At which strain along [100] under uniaxial stress does the Fermi velocity of TaAlRu2 (P4/mmm) come to 4.660 ×10⁵ m/s, within 0.020 ×10⁵ m/s? This was determined from PBE calculations performed in CP2K 2026.2. Runs are available at -1.5, -0.75, 0, +0.75 and +1.5 % and at no other settings.

An initial calculation at 0 % returned 4.496 ×10⁵ m/s. The result lies below the target. To establish the trend, a second point was calculated at +0.75 %, giving 4.307 ×10⁵ m/s. A linear estimate based on the last two runs places the target near -0.65 %. We therefore calculated at -0.75 %, the closest available setting, and obtained 4.610 ×10⁵ m/s. The last step moved in the right direction but not far enough, so the next calculation was made further on, at -1.5 %. It gave 4.667 ×10⁵ m/s. The result is within the tolerance, and no further runs were needed. In total the search took four runs.

The table below lists all runs described above in the order in which they were carried out.

| strain (%) | mean Fermi velocity (×10⁵ m/s) |
|---|---|
| 0 | 4.496 |
| 0.75 | 4.307 |
| -0.75 | 4.610 |
| -1.5 | 4.667 |